Which of these 10 crystals that contain nitrogen has a density of 3.603 g/cm³, within 0.300 g/cm³? The density is calculated with PBEsol in the unnamed code, one candidate at a time.

The table below gives the known mean atomic mass for each candidate.

| candidate | structure | mean atomic mass (u) |
|---|---|---|
| TiMoCN | P4mm | 42 |
| YSc4BN6 | P3m1 | 30 |
| Ga6In2As5N3 | Pm | 67 |
| Y2TaN3O | Immm | 60 |
| TaRuN | P4/nmm | 99 |
| Si2SnN4 | Pm | 33 |
| HfMoN2 | Pnnm | 76 |
| ZrTiNbN3 | P3m1 | 46 |
| HfSi4GeN8 | Pm | 34 |
| Lu2Sc2Ga2InN7 | Imm2 | 57 |

For crystals that contain nitrogen, earlier results point to a simple pattern: the mean atomic mass and the density tend to rise together. A higher mean atomic mass mostly means a higher density, and the choice follows from that.

First up is TiMoCN, with a result of 7.204 g/cm³. Since the result is above the target, a crystal with a lower mean atomic mass comes next. YSc4BN6, at 30 u, gives 3.726 g/cm³. That is close enough to 3.603 g/cm³, which makes this the crystal the search was after.